Which of the crystals that contain tungsten meets the volume per atom target

Goal: find which of 11 crystals that contain tungsten has a volume per atom of 17.6 Å³, within 0.2 Å³. The volume per atom is calculated for one candidate at a time with MS2 in GPAW. Known mean atomic mass of each candidate:

| candidate | structure | mean atomic mass (u) |
|---|---|---|
| Na2TiWO6 | R3 | 37.4 |
| TaW | Cmmm | 182.4 |
| Zr3Ru2WSi3 | Amm2 | 82.7 |
| VW | CsCl type | 117.4 |
| WN | WC type | 98.9 |
| FeW | CsCl type | 119.8 |
| NiWSi4 | C2/m | 59.1 |
| WSi2 | I4/mmm | 80.0 |
| W2Si | P-31m | 131.9 |
| WMo2 | I4/mmm | 125.2 |
| Ba2NiWO6 | Fm-3m | 61.3 |

Earlier results for crystals that contain tungsten show that those with a higher mean atomic mass mostly have a larger volume per atom. This guides the choice. The search begins with Ba2NiWO6, whose volume per atom is 13.1 Å³. That is below the target, so the next candidate should have a higher mean atomic mass: W2Si, whose mean atomic mass is 131.9 u. It gives 17.5 Å³. This is the crystal sought, and the search ends.